The question is at which biaxial strain in the (001) plane the band gap of Na2LiS3 (Amm2) reaches 1.640 eV, within 0.003 eV. We answer it with HSE06 calculations in VASP. Before these calculations, all structures were relaxed with PBEsol. For this question, only the settings -2, -1, 0, +1 and +2 % are open to us in the runs.

The first run, at 0 %, gives 1.632 eV. This is too low, and one point alone does not tell us which way to move. The second run, at +1 %, gives 1.646 eV. The target of 1.640 eV is enclosed by the results for 0 % and +1 %, two neighbouring settings, but the tolerance is met by neither. The nearer result belongs to +1 % and is 1.646 eV. If one joins the two results by a straight line, it crosses the target at about +0.6 %.